Crystals that contain oxygen screened by minimum direct gap

Starting from 12 crystals that contain oxygen, candidates were calculated one by one with HSE06 in VASP 6.6.1 to find one with a minimum direct gap of 2.87 eV, within 0.10 eV.

The formation energy of each candidate was known from earlier calculations and is listed below.

```
candidate,structure,formation energy (eV/atom)
SnO2,Fd-3m,-1.4881
Ca2ZrO4,I4/mmm,-3.1980
HfCd4SiO8,P2/m,-1.9278
Ca3SnO,Pm-3m,-1.6845
TiSiO4,I-4,-3.0868
ZnSnO3,Amm2,-1.3864
ScZrTaO6,P4_2nm,-3.4394
LaAlAu2O4,C2/m,-1.9552
Ca2HfTiO6,P4/mmm,-3.3141
Ta2ZnO6,P4_2/mnm,-2.6651
TiSiO4,P2_1,-3.0677
Li3AlGa2O6,Cm,-2.1538
```

Earlier results for crystals that contain oxygen showed that those with a higher formation energy mostly had a smaller minimum direct gap. This guided the choice of candidates. ScZrTaO6 was taken as the first candidate. Its minimum direct gap was 5.09 eV. The result was above the target, and the next candidate was chosen with a higher formation energy. This was Li3AlGa2O6 (−2.1538 eV/atom), which gave 2.83 eV. The value was within the tolerance, so this crystal was taken as the result of the search.